## Finding a crystal with a given surface energy among films with (110) faces

Among 11 films with (110) faces, I look for one whose surface energy is 2.1 J/m² within 0.1 J/m². Each candidate gets its own PET-MAD-S 1.6+D3(BJ) calculation in UPET.

The mean nearest-neighbour distance of each candidate is known from earlier calculations and is listed below.

| candidate | crystal structure | film | mean nearest-neighbour distance (Å) |
|---|---|---|---|
| GaSb(110) | zinc blende | 8.8 Å | 2.6336 |
| SrO(110) | rock salt | 7.2 Å | 2.3840 |
| InAlN2(110) | I-42d | 6.6 Å | 1.8923 |
| KF(110) | rock salt | 16.9 Å | 2.6071 |
| NbO2(110) | I4_1/a | 6.9 Å | 1.9264 |
| KCl(110) | rock salt | 13.5 Å | 3.0700 |
| Ba2S3(110) | I4_1md | 4.3 Å | 2.6188 |
| SrCaSbI(110) | P4/mmm | 13.2 Å | 3.1675 |
| CdSnAs2(110) | I-42d | 6.5 Å | 2.5902 |
| BaSrCl2F2(110) | Imma | 6.5 Å | 2.6066 |
| BeS(110) | zinc blende | 15.5 Å | 2.0699 |

For films with (110) faces, earlier results link a larger mean nearest-neighbour distance to a lower value of surface energy in most cases. I pick candidates with this in mind.

First I calculate BeS(110) and get 0.9 J/m².

Below the target. A crystal with a smaller mean nearest-neighbour distance comes next, InAlN2(110) with 1.8923 Å, giving 2.2 J/m².

This crystal meets the target, and I end the search.